### Which pressure gives ZnGaHgSb2 (P2/m) the wanted lattice parameter b

The question is at which pressure the lattice parameter b of ZnGaHgSb2 (P2/m) reaches 4.1704 Å, within 0.0100 Å. I answered it with PBE calculations in VASP 6.6.1. We can only run the calculations at 0, 2, 4 and 8 GPa.

The first run, at 0 GPa, gives 4.2414 Å.

The value so far is too high. Since pressure usually shortens the lattice parameters, the next run was 2 GPa, which gave 4.1723 Å.

This lies within the tolerance of the target, which ends the search.